At which strain along [001] under uniaxial stress does the band gap of SnC3 (P-4m2) reach 0.420 eV, to within 0.020 eV? Calculations with PW91 in PySCF answer the question. These calculations start from structures that had already been relaxed with PBE. The available runs cover -1.6, -0.8, 0, +0.8 and +1.6 % and nothing in between.

The search opens at -1.6 %, where the result is 0.612 eV. An extreme setting was tried first, and the result was too high. The settings on the far side of it do not exist, so the search turns to -0.8 %. This run gives 0.521 eV. A straight line through the last two runs reaches the target at about +0.09 %. The nearest available setting is 0 %, which gives 0.419 eV. This lies close enough to the target to end the search.